The aim is to find the strain along [001] under uniaxial stress that brings the minimum direct gap of Ca2SnO4 (Pbam) to 2.80 eV within 0.01 eV, using PBE calculations performed in the unnamed code. The available runs are restricted to the settings -1.5, -1, -0.5 and 0 %.

The search starts at 0 %, where the result is 2.77 eV. Because the initial run was made at the extreme setting and its value was too low, the search could continue in one direction only. At -0.5 % the value is 2.80 eV. The result agrees with the target of 2.80 eV within the tolerance, so no further run is needed.